## Finding the pressure that gives Ti6GaPb (P-6m2) a chosen volume per atom

Here we search for the pressure that brings the volume per atom of Ti6GaPb (P-6m2) to 17.28 Å³, to within 0.05 Å³. Each trial is a calculation with PBE in the unnamed code. Only 0, 2, 4 and 8 GPa are available as settings for the runs, and any answer must be chosen from among them.

The first run is made at 0 GPa and gives a value of 17.59 Å³. Because the current value is too high, we need to push it the other way. Here a basic physical fact helps: pressure lowers the volume per atom. Following it, we choose 4 GPa and obtain 17.02 Å³. A straight line through the last two runs reaches the target at about 2.2 GPa. The nearest setting available is 2 GPa, and it gives 17.29 Å³. That result is close enough to the target, 17.28 Å³, and the search ends after three runs.

For reference, here are all of these runs again, in the order they were made.

| pressure (GPa) | volume per atom (Å³) |
|---|---|
| 0 | 17.59 |
| 4 | 17.02 |
| 2 | 17.29 |